## Finding the share of Ga replaced by In at which GaAlP2 (R3m) reaches a target mean nearest-neighbour distance

Goal: find the share of Ga replaced by In that gives GaAlP2 (R3m) a mean nearest-neighbour distance of 2.41 Å, to within 0.01 Å. Method: PBEsol in the unnamed code. Runs are possible only at 0, 33.3, 66.7 and 100 %.

We start at 66.7 %. The result is 2.38 Å. The value is too low. We do not yet know the direction, so we try 100 %. This gives 2.41 Å. Close enough. The search stops after two runs.